The volume per atom of Al3Cu (R-3m) is calculated at several values of biaxial strain in the (11-20) plane with EAM in LAMMPS, until it reaches 14.448 Å³ to within 0.010 Å³. Results can only be obtained for 0, +0.5, +1 and +1.5 %.

Starting at +1 %, the result is 14.535 Å³.

At this stage the result is too high. It is known that stretching a crystal usually gives it more volume, so the search moved to 0 %, which gave 14.375 Å³.

The last two runs, joined by a straight line, reach the target at approximately +0.46 %. The next run is therefore at +0.5 %, which gives 14.453 Å³.

The result is within the tolerance, and no further runs are needed.

Each calculation mentioned above appears in the following table, ordered as it was run.

\begin{tabular}{lr}
\hline
strain (\%) & volume per atom (Å³) \\
\hline
1 & 14.535 \\
0 & 14.375 \\
0.5 & 14.453 \\
\hline
\end{tabular}